A survey of crystals of space group C2 for a prescribed band gap

Among 12 crystals of space group C2, a crystal is sought with a band gap of 5.02 eV, within a tolerance of 0.20 eV. The band gap of each candidate is calculated in turn with r2SCAN, using VASP 6.6.1. Prior to these calculations, all structures were relaxed with PBE.

Known values of the mean atomic mass for all candidates are collected in the table below.

| candidate | mean atomic mass (u) |
|---|---|
| Li4TaSbO6 | 36 |
| CdGe2SnO7 | 44 |
| TaNbSb2 | 129 |
| LiTaNbAgO6 | 48 |
| HfSi4Ge2SnO16 | 34 |
| NaYC2O6 | 23 |
| ZrSiO4 | 31 |
| Mg2Se3C2O3 | 36 |
| Hf4NbAlC6 | 75 |
| ScInGe2O7 | 38 |
| TaNbP2 | 84 |
| HfTi2O6 | 41 |

For crystals of space group C2, earlier results suggest that a higher mean atomic mass usually accompanies a smaller band gap, and the candidates are chosen with this in mind. The first candidate is HfTi2O6, for which the band gap comes out as 4.19 eV. Being too low, this value points to a crystal with a lower mean atomic mass. ZrSiO4, with 31 u, is calculated next and gives 5.43 eV. A linear estimate from the last two results suggests a mean atomic mass of roughly 34 u. Among the candidates left, HfSi4Ge2SnO16 (34 u) is nearest, and its calculation yields 4.35 eV. The search concluded without a result after three runs. Taken together with the guiding criterion, the computed values indicate a mean atomic mass between 31 u and 34 u for the sought crystal, but no untried candidate lies within that range. Of the crystals studied, ZrSiO4 came nearest, with 5.43 eV.